Identifying a crystal with a given volume per atom among crystals that contain manganese

Which of 9 crystals that contain manganese has a volume per atom of 14.44 Å³, within 0.30 Å³? The volume per atom is calculated for one candidate at a time with SevenNet-0 in SevenNet. For all candidates, the mean atomic mass is known in advance, as given in the following table.

```
candidate      structure  mean atomic mass (u)
LuMnAg2O4           C2/m                  63.7
MgMnO3               R-3                  25.4
Ti4V4Mn4Fe3Co       I4mm                  52.6
MnPdAs             P-62m                  78.8
Mn3Ni2PtSb3         P3m1                  93.6
Mn2NiCuBiSb        P-4m2                  93.8
MnGaPt2          Heusler                 128.7
MnCuSe2             R-3m                  69.1
BaMnSb2           I4/mmm                 108.9
```

The choice of the next candidate follows a tendency seen in earlier results for crystals that contain manganese, where a higher mean atomic mass mostly goes with a larger volume per atom.

A first calculation for MnCuSe2 yields 18.27 Å³. Since the result is too high, the next candidate should have a lower mean atomic mass. We choose Ti4V4Mn4Fe3Co, with 52.6 u, and obtain 12.32 Å³. A straight line through the last two results puts the target at a mean atomic mass of about 58.5 u. Of the crystals left, LuMnAg2O4 comes nearest, with 63.7 u, and gives 14.43 Å³. With this result, the crystal sought has been found, after three runs in total.